Matching a wanted minimum direct gap among crystals that contain lithium

To find which of 10 crystals that contain lithium reaches a minimum direct gap of 5.4 eV, to within 0.2 eV, the candidates go through mTASK calculations in VASP 6.6.1 one at a time. All geometries had first been relaxed with r2SCAN, a different method from the one used here.

For each candidate, the table below gives its mean atomic mass, which is known beforehand.

```
candidate   structure  mean atomic mass (u)
Li2TaBiO6          R3                  50.0
Li2PtH6         Fm-3m                  23.9
LiHfAlPd        F-43m                  79.7
LiTa2AgSe6         R3                  95.1
LiTa2AgO6          R3                  57.3
LiTa2AgS6          R3                  66.9
LiTaO2       P6_3/mmc                  55.0
LiTiAlPd        F-43m                  47.1
LiZrAlPd        F-43m                  57.9
Li2PbF6          P321                  37.2
```

Among crystals that contain lithium, a higher mean atomic mass has mostly gone with a smaller minimum direct gap in earlier results, and the search uses this to pick candidates. The first candidate is LiHfAlPd, with a minimum direct gap of 1.8 eV. The result lies below the target. We move to a crystal with a lower mean atomic mass, LiTiAlPd (47.1 u), and get 1.5 eV. Against the rule of thumb, LiTiAlPd takes us further from the target. The mean atomic mass is evidently not the only thing that counts, and the search continues. Since the result is too low, the search turns to Li2PtH6, whose mean atomic mass is lower at 23.9 u. Its result is 6.5 eV. A straight-line estimate from the last two runs calls for a mean atomic mass of around 29.0 u. Next comes Li2PbF6, the nearest remaining candidate at 37.2 u, which gives 5.3 eV. That is close enough to the target to end the search, after four runs, with this crystal.